# Finding the biaxial strain in the (001) plane that gives BaSiO3 (Amm2) the wanted band gap

The question is simple to state: what biaxial strain in the (001) plane gives BaSiO3 (Amm2) a band gap of 3.21 eV, to within 0.04 eV? Calculations with PBEsol in ABINIT 10.8.3 provide the answer. The settings at which I am able to carry out runs are -2, -1, 0, +1 and +2 %.

My first run is at 0 %. The result is 3.03 eV.
The value so far is too low, but I do not yet know which way to go. A second run at -2 % gives 3.43 eV.
Fitting a straight line through the two latest runs, I estimate -0.9 %. At -1 %, the closest setting available, the value is 3.23 eV.
The result is close enough to the target, so I end the search after three runs.

Here, in the order in which I made them, are all the runs discussed so far.

| strain (%) | band gap (eV) |
|---|---|
| 0 | 3.03 |
| -2 | 3.43 |
| -1 | 3.23 |